This part looks for a crystal among 12 crystals of space group R3m whose minimum optical phonon frequency is 47 cm⁻¹, with a tolerance of 5 cm⁻¹. Candidates are calculated one after the other with PBEsol, using VASP. For each candidate, the bulk modulus has been calculated before, and the values are given in the table below.

| candidate | bulk modulus (GPa) |
|---|---|
| Al4InAs3P2 | 73 |
| In5Sb3As2 | 47 |
| Al3InSb4 | 51 |
| B2PN | 222 |
| SrSbH | 30 |
| In4AsP3 | 64 |
| HgNO3 | 29 |
| Ga3In2N5 | 160 |
| NaAgCl2 | 26 |
| Zn5Te3Se2 | 55 |
| AlBAs2 | 90 |
| HfNbC | 185 |

The choice of candidates was guided by a trend seen in earlier results for crystals of space group R3m: those with a higher bulk modulus mostly have a higher minimum optical phonon frequency. Starting with NaAgCl2, the minimum optical phonon frequency comes out as 24 cm⁻¹. Since the result is below the target, a crystal with a higher bulk modulus is chosen next. This is In5Sb3As2, whose bulk modulus is 47 GPa, and it gives 24 cm⁻¹. The result lies below the target, so In4AsP3 is tried next, as its bulk modulus is higher (64 GPa). It gives 40 cm⁻¹. A straight line through the two latest results points to a bulk modulus near 71 GPa. The remaining candidate closest to this is Al4InAs3P2 (73 GPa). The calculation yields 41 cm⁻¹. This is too low, so the next candidate has a higher bulk modulus: AlBAs2, with 90 GPa. It gives 85 cm⁻¹. Taking the results so far together with the rule that guided the search, the crystal we were looking for should have a bulk modulus between 73 GPa and 90 GPa. None of the remaining candidates falls in that range, so the search ends here without a match. The closest result was that of Al4InAs3P2, at 41 cm⁻¹.